Screening crystals that contain nickel for shear modulus

This section identifies which of 11 crystals that contain nickel has a shear modulus of 48.3 GPa, within 2.0 GPa. The shear modulus is calculated for one candidate at a time with MACE-MPA-0 in MACE. Each candidate's volume per atom has been determined in earlier calculations. The values are as follows.

\begin{tabular}{lrr}
\hline
candidate & structure & volume per atom (Å³) \\
\hline
ZrNi4Cu & F-43m & 12.9 \\
Mg2Co3Ni3C2 & P4mm & 10.9 \\
Al8CoNi3 & C2/m & 15.2 \\
Ni3IrSiGe3 & Pm & 13.9 \\
InFeCo4NiSb & R3m & 13.1 \\
MgNiO2 & Fd-3m & 9.7 \\
MnFeNiPt & Cmmm & 13.1 \\
Fe2CoNi2Pd2Pt & Pmmm & 13.1 \\
V13Ni3 & P4/mmm & 12.9 \\
Fe6CoNi & P4/mmm & 11.8 \\
Fe2Ni9Pt & Cmmm & 11.5 \\
\hline
\end{tabular}

For crystals that contain nickel, previous results show a lower shear modulus in most cases where the volume per atom is larger. This relation directs the search.

For the first candidate, Mg2Co3Ni3C2, the calculation gives 72.4 GPa. A result above the target calls for a crystal with a larger volume per atom. The next candidate, V13Ni3 (12.9 Å³), gives 56.6 GPa. By a linear estimate, the target corresponds to a volume per atom of about 14.0 Å³. Ni3IrSiGe3, whose volume per atom of 13.9 Å³ is nearest among the remaining candidates, yields 60.9 GPa. With Ni3IrSiGe3, the result moves away from the target, which shows that the volume per atom is not all that counts. The search is continued. As the result exceeds the target, the next candidate has a larger volume per atom. This is Al8CoNi3, at 15.2 Å³, which gives 48.7 GPa. This crystal is therefore the one sought, and the search ends.